### Search over pressure for the lattice parameter a of CsPbI2Br (P4/mmm)

Looking for the pressure that gives CsPbI2Br (P4/mmm) a lattice parameter a of 6.0799 Å (within 0.0100 Å). Using LDA in CP2K 2026.2. Settings are limited to 0, 1, 2 and 4 GPa. Other values cannot be run.

First calculation at 2 GPa gives 6.0086 Å.

0 GPa is next, because pressure usually shortens the lattice parameters and the value so far is too low. It gives 6.1674 Å.

From a straight line through the last two results: about 1.1 GPa. Nearest setting, 1 GPa, gives 6.0806 Å.

This is within the tolerance of the target. The search ends.